## Solution: choosing one of the crystals of space group P2 by its band gap

The task is to pick from 10 crystals of space group P2 one whose band gap is 3.681 eV, to within 0.200 eV. I run PBE calculations in VASP 6.6.1 for one candidate after another. I start from the mean nearest-neighbour distances found in earlier calculations, listed here for each candidate.

| candidate | mean nearest-neighbour distance (Å) |
|---|---|
| Y2TaNbO8 | 1.9850 |
| SiGeCO6 | 1.5036 |
| TiSiGe | 2.5945 |
| TaVTe4Se4 | 2.7047 |
| AlAuMo2O8 | 1.8837 |
| HfSn3O8 | 2.0592 |
| ZrSiGeO6 | 1.7080 |
| CdHgTeS | 2.6390 |
| HfSi3O8 | 1.7928 |
| ZrHf2SiO8 | 1.9254 |

In earlier results for crystals of space group P2, the band gap is mostly smaller when the mean nearest-neighbour distance is larger. This tells me which candidate to try.

First I calculate ZrSiGeO6: 4.484 eV.

The value is too high, so the next candidate is ZrHf2SiO8, with a larger mean nearest-neighbour distance of 1.9254 Å. It yields 3.707 eV.

With this I have found the crystal for the target of 3.681 eV after two runs.